# Finding the pressure that sets the volume per atom of WC (WC type)

For WC (WC type), we search for the pressure that gives a volume per atom of 10.526 Å³ within 0.020 Å³. The runs use PET-MAD-S 1.6 in UPET. Calculations are available only at 0, 4, 8 and 12 GPa.

At 4 GPa, the result is 10.409 Å³. The value so far is too low. Since pressure lowers the volume per atom, the next run uses 0 GPa. It gives 10.534 Å³. It matches the target of 10.526 Å³ within the tolerance. No further runs are needed.